The density of Ga3PO7 (R3m) as a function of biaxial strain in the (0001) plane, with a search for a target value

Here I determine, with GFN1-xTB calculations in tblite 0.8.0, the biaxial strain in the (0001) plane at which Ga3PO7 (R3m) has a density of 4.310 g/cm³ within 0.009 g/cm³. Only the settings 0, +1, +2 and +3 % can be calculated here.

My first run is at +1 % and yields 4.429 g/cm³. The last result was too high. Since stretching a crystal usually lowers its density, the target lies toward +2 %, and that run gave 4.367 g/cm³. A straight line through the last two runs reaches the target at about +2.9 %. The nearest available setting is +3 %, which gives 4.307 g/cm³. With this, the search is done. The result is within the tolerance, and it took three runs.

All runs mentioned so far are summarized below, in the order they were done.

<table>
<tr><th>strain (%)</th><th>density (g/cm³)</th></tr>
<tr><td>1</td><td>4.429</td></tr>
<tr><td>2</td><td>4.367</td></tr>
<tr><td>3</td><td>4.307</td></tr>
</table>